At which strain along [0001] under uniaxial stress does the volume per atom of MgZnO2 (R-3m) reach 9.412 Å³, within 0.010 Å³? I answer this with r2SCAN calculations in the unnamed code. Runs are available at -2, -1, 0, +1 and +2 % and at no other settings.

I start at 0 % and obtain 9.507 Å³.

My current result is too high, and stretching a crystal usually gives it more volume. I therefore chose -2 % and obtained 9.406 Å³. That is within the tolerance, so the search ends here.